This search looks for a band gap of 3.58 eV, within 0.04 eV, among 13 crystals that contain selenium, calculating one candidate at a time with HSE06 in VASP 6.6.1. The geometries used here were relaxed with r2SCAN+D3(BJ) in an earlier step.

The table lists the known mean atomic mass of each candidate.

```
candidate    structure  mean atomic mass (u)
Sb4Se3S3            Pm                  82.0
ZrSe2        CdI2 type                  83.1
Sb2TeSeS           R3m                  96.4
NaNbSe2O7         Cmcm                  35.1
GaTlTeSe           R3m                 120.2
GeSnSe3S            Pm                  76.7
ZrSn3Se2S6        C2/m                  66.5
HfWSeS3           P3m1                  89.6
WMoTeSe3          C2/m                 107.4
ZrSe3           P2_1/m                  82.0
WSe3            P4/ncc                 105.2
Sb4Se3S3        P2_1/m                  82.0
ScSb3Te2Se4         Cm                  98.1
```

The choice draws on earlier results for crystals that contain selenium: there, a higher mean atomic mass usually comes with a smaller band gap.

The first candidate is WMoTeSe3, with a band gap of 1.18 eV.

Below the target. Next is NaNbSe2O7, whose mean atomic mass is lower at 35.1 u, giving 3.61 eV.

With this result, the crystal sought is found after two runs.